Which of 11 crystals of space group Ama2 has a mean nearest-neighbour distance of 2.464 Å, within 0.030 Å? The mean nearest-neighbour distance is calculated with PBEsol in VASP, one candidate at a time.

The mean atomic mass is already known for each candidate and is listed in the following table.

| candidate | mean atomic mass (u) |
|---|---|
| In2PbO4 | 71.55 |
| ZnCu2GeTe4 | 96.94 |
| SiO2 | 20.03 |
| AlInAg2Se4 | 84.18 |
| SiC | 20.05 |
| Ga2PbO4 | 58.66 |
| Mg2AlAgS4 | 38.96 |
| Al2PbO4 | 46.45 |
| Cu2HgSiTe4 | 108.27 |
| MgAg2SnTe4 | 108.64 |
| Sn2PClO4 | 45.98 |

Among crystals of space group Ama2, previous calculations indicate that a higher mean atomic mass usually goes with a larger mean nearest-neighbour distance. This trend informs which candidate to examine next. Beginning with Ga2PbO4, the mean nearest-neighbour distance is found to be 1.905 Å. Since the value is too low, the next candidate should have a higher mean atomic mass. Cu2HgSiTe4, with 108.27 u, gives 2.584 Å. A linear estimate from the last two results gives a mean atomic mass of about 99.50 u. ZnCu2GeTe4 is nearest among those left. Its mean atomic mass is 96.94 u, and it gives 2.555 Å. The target should lie near a mean atomic mass of 61.39 u, by a straight line through the last two results. In2PbO4 has 71.55 u, the nearest value left. The calculation gives 2.080 Å. Linear estimation gives a mean atomic mass of about 92.08 u for the target. Among the candidates left, AlInAg2Se4 lies nearest at 84.18 u, and its result is 2.461 Å. That matches the target of 2.464 Å, so this crystal is the one being looked for.